**A target mean nearest-neighbour distance among crystals of three elements**

The task is to find, among 9 crystals of three elements, one whose mean nearest-neighbour distance is 2.50 Å, within 0.05 Å. Candidates are calculated one after another with PBEsol in VASP 6.6.1.

Here are the candidates with their known mean atomic masses:

```
candidate,structure,mean atomic mass (u)
GdNbO4,I4_1/amd,52
KGa9Co2,P6/mmm,65
V2CN,P-3m1,32
RbCaAs,P4/nmm,67
B5As2N3,Imm2,25
BaSn2S3,Cmcm,78
TiNbRu4,F-43m,91
K4HI3,P4/mmm,67
CeIr2Si2,I4/mmm,116
```

Earlier results for crystals of three elements point to a trend. A higher mean atomic mass mostly comes with a larger mean nearest-neighbour distance, so we pick candidates accordingly. Candidate one: GdNbO4. Result: 1.92 Å. That's too low, so next is a crystal with a higher mean atomic mass: BaSn2S3, at 78 u. It gives 2.78 Å. The value is above the target. A lower mean atomic mass is therefore sought, and KGa9Co2 (65 u) is calculated next, giving 2.50 Å. This crystal meets the target, and the search ends after three runs.